We search 14 crystals of space group I-4 for one with a volume per atom of 33.958 Å³ (to within 0.800 Å³), calculating candidates one by one with PET-MAD-S 1.6 in UPET. The table below gives the known mean atomic mass of every candidate.

```
candidate,mean atomic mass (u)
YGaAg2H8,32
In2CuAuS4,77
MgSO4,20
YAlAg2H8,28
ScInAg2S4,63
Li2AlGaTe4,78
Hf2VAlO8,47
Cu2ZnSnS4,55
CdCu2GeS4,55
YInAg2H8,36
SiPbO4,50
AlGaInBiSb4,113
BeCuSn2As4,76
BeHgSn2As4,93
```

In earlier results for crystals of space group I-4, candidates with a higher mean atomic mass were mostly those with a larger volume per atom. This informs which one we try next.

1. Starting with SiPbO4, we obtain a volume per atom of 17.926 Å³.
2. The value is too low, and AlGaInBiSb4, having a higher mean atomic mass of 113 u, is therefore examined. It gives 34.147 Å³.

This crystal fits the search, and no further candidates need to be checked.